## Biaxial strain in the (001) plane needed for a chosen volume per atom in InP (zinc blende)

Which biaxial strain in the (001) plane brings the volume per atom of InP (zinc blende) to 25.7 Å³? We accept results within 0.1 Å³. Each run is done with tblite at the GFN1-xTB level. The list of possible settings is fixed: -4.5, -3, -1.5 and 0 %. Runs at other settings are not possible.

Run 1 is at 0 % and gives 26.7 Å³. The last result is too high. The relevant physics is that stretching a crystal usually gives it more volume. -3 % lies on the side this suggests. Its result is 26.0 Å³. A straight line through the last two points hits the target near -4.3 %. Running at -4.5 %, the closest setting, gives 25.7 Å³. That is within the tolerance of the target. The search ends here.